At which biaxial strain in the (0001) plane does the band gap of HfSnSe2S2 (P3m1) reach 1.872 eV, within 0.030 eV? PBE0 calculations in PySCF answer this. All structures were relaxed with PBE+D3(BJ) before these calculations. The set of possible settings consists of -3.6, -2.4, -1.2 and 0 % and nothing in between.

The search begins at -3.6 %, which gives 1.528 eV. Since the first run sits at the end of the range and falls short, the next step goes the only way left. We try -1.2 % and obtain 1.885 eV. That is close enough to the target 1.872 eV, and the search ends. It takes two runs in total.